Among 10 crystals that contain tellurium, one with a band gap of 1.5 eV within 0.1 eV is sought. Candidates are calculated one after the other with revPBE+D3(BJ) using CP2K. The calculations were performed on crystal structures that had first been relaxed with PBEsol. The table below gives the mean atomic mass of the candidates, known before the search begins.

| candidate | mean atomic mass (u) |
|---|---|
| GeTe2O6 (P2_1/c) | 47.09 |
| Na2Cu2TeO6 (C2/m) | 36.06 |
| LiGaTeS (R3m) | 59.08 |
| CdTe (wurtzite) | 120.00 |
| GaAgTeS (R3m) | 84.31 |
| NaGaTeS (R3m) | 63.09 |
| GaCu2BTe4 (I-4) | 89.75 |
| Ba3Sn2Te7 (I4/mmm) | 128.55 |
| KGaTeS (R3m) | 67.12 |
| Ba5In4Te4S7 (Imm2) | 94.04 |

Among crystals that contain tellurium, a higher mean atomic mass has generally been found to accompany a smaller band gap in earlier results. The selection of candidates is guided accordingly.

The first candidate is KGaTeS, with a band gap of 0.8 eV.

Since the result falls short of the target, the next candidate is chosen with a lower mean atomic mass. This is GeTe2O6, with a mean atomic mass of 47.09 u, and its calculation yields 3.7 eV.

A linear estimate from the last two results puts the target near a mean atomic mass of 62.29 u. The closest remaining candidate is NaGaTeS (63.09 u), which yields 1.0 eV.

Drawing a straight line through the two most recent results, the target corresponds to a mean atomic mass of roughly 60.13 u. Among the candidates left, LiGaTeS, with 59.08 u, lies closest, and its calculation gives 1.5 eV.

With this result, the crystal sought has been found, the target of 1.5 eV having been met after four runs.